Which of the films that contain barium has the wanted density of states near the Fermi level?

Which of 11 films that contain barium has a density of states near the Fermi level of 1.45 states/eV per atom, within 0.03 states/eV per atom? I calculate the density of states near the Fermi level with PBEsol in VASP, one candidate at a time.

Earlier calculations give the mean nearest-neighbour distance of each candidate, listed in the table below.

```
candidate	crystal structure	film	mean nearest-neighbour distance (Å)
BaIr2P2(101)	I4/mmm	7.5 Å	2.4700
Ba2Bi3(010)	Immm	11.7 Å	3.2907
BaSrVO4(001)	–	13 Å, Ba at the surface	2.1115
CsBa3Sr(100)	–	11 Å, Cs at the surface	4.2324
BaIr2B2(101)	I4/mmm	3.7 Å	2.2575
Ba4NaMg7(10-10)	–	11 Å, Na at the surface	3.3195
BaSrCuO3(010)	Imm2	4.0 Å	2.0888
BaMn2P2(101)	I4/mmm	10.8 Å	2.4243
BaSi(100)	Cmcm	9.9 Å	2.8452
BaMgSi(100)	P4/nmm	11.5 Å	2.9273
BaPb(100)	Cmcm	7.9 Å	3.3154
```

Among films that contain barium, a larger mean nearest-neighbour distance mostly goes with a higher density of states near the Fermi level, as earlier results show. This tells me which candidate to try.

My first calculation is for Ba2Bi3(010), and it gives 0.49 states/eV per atom. Since the value is too low, I choose a crystal with a larger mean nearest-neighbour distance, namely Ba4NaMg7(10-10) at 3.3195 Å. Its result is 1.02 states/eV per atom. Too low, so the next candidate should have a larger mean nearest-neighbour distance. I pick CsBa3Sr(100), with 4.2324 Å, which gives 1.43 states/eV per atom. This is the crystal I was looking for, so the search ends here.